In search of the right pressure: the density of AlBAs2 (R3m)

The aim here is to find the pressure at which AlBAs2 (R3m) attains a density of 4.442 g/cm³, to within 0.040 g/cm³. The answer comes from calculations with TPSS, run in VASP. Calculations are available only at the following settings: 0, 5, 10, 15 and 20 GPa.

Starting at 20 GPa gives a value of 4.969 g/cm³.
It is well established that pressure raises the density. As the current result was too high, the setting 15 GPa was the sensible next choice, and it returned 4.800 g/cm³.
A straight line through the last two runs reaches the target at about 4.4 GPa. The nearest available setting is 5 GPa, which gives 4.423 g/cm³.
The value is acceptably close to 4.442 g/cm³, and no further runs are required.